For ZnS (P6_3mc), we want a minimum direct gap of 2.626 eV (within 0.009 eV) and ask which shear strain between [1-100] and [11-20] gives it. Calculations with r2SCAN in the unnamed plane-wave code were used to find out. The runs were limited to 0, +2.25, +4.5 and +6.75 %, so no other settings were available to us.

The first run, at +2.25 %, gives 2.688 eV.
Since this is too high and we do not yet know which way the value changes, we also ran +4.5 %, which gives 2.628 eV.
That lies within the tolerance of the target, so no more runs are needed.